For ScAl3 (Cu3Au type), we look for the pressure that gives a volume per atom of 15.426 Å³ within 0.100 Å³, using LAK calculations in VASP. Runs are possible only at 0, 5, 10, 15 and 20 GPa, and the search therefore stays within this set.

We start at 0 GPa and obtain 17.213 Å³. The current value is too high. Since pressure lowers the volume per atom, the search moves to 5 GPa, which gives 16.441 Å³.

A straight line through the last two runs reaches the target at about 11.6 GPa. The nearest available setting is 10 GPa, and it gives 15.796 Å³. A straight line through the two latest runs points to about 12.9 GPa. The closest available setting, 15 GPa, returns 15.226 Å³. Between the adjacent settings 10 GPa and 15 GPa the result passes the target of 15.426 Å³, but neither value is close enough. The best available is 15 GPa, which gives 15.226 Å³. A linear estimate puts the target at about 13.2 GPa.